## LuGa5Co (P4/mmm): transverse strain against strain along [110] under uniaxial stress

We search for the strain along [110] under uniaxial stress that brings the transverse strain of LuGa5Co (P4/mmm) to 0.229 %. The tolerance is 0.040 %. All runs use r2SCAN in GPAW. Calculations can be done for -1.6, -0.8, +0.8 and +1.6 % and for no other setting.

We start at +0.8 %. The result is −0.214 %.

The current value is too low. The next setting follows from physics, because a crystal that is stretched in one direction usually shrinks across it. We choose −1.6 %. It yields 0.431 %.

By a linear estimate, the target lies at about −0.85 %. The next run is at −0.8 %, the nearest available setting. It yields 0.215 %.

This is within the tolerance of the target, 0.229 %. The search ends here, after three runs.